In this exercise we search among 8 crystals of three elements for one whose band gap is 4.8 eV within 0.1 eV. Each candidate is calculated in turn with HSE06 in the unnamed code.

From earlier calculations we have the mean nearest-neighbour distance for each candidate. These values are shown below.

```
candidate,structure,mean nearest-neighbour distance (Å)
Ca3Nb2O8,C2/m,1.94
MgZn3Se4,Pm,2.48
BaGa2O4,P6_322,1.98
ScHfAl,P4/nmm,2.95
BiFeO3,R3c,2.00
Hf2CN4,P-3m1,1.71
SrCaO2,P-3m1,2.48
LaCuO2,R-3m,1.97
```

For crystals of three elements, earlier results indicate that mean nearest-neighbour distance and band gap mostly run against each other. A larger mean nearest-neighbour distance tends to mean a smaller value of band gap, and we let this steer the search. First we calculate SrCaO2 and obtain a band gap of 4.6 eV. Since the result is too low, we choose BaGa2O4, whose mean nearest-neighbour distance of 1.98 Å is smaller. The calculation gives 4.8 eV. With this result the search ends, since the crystal matches the target of 4.8 eV.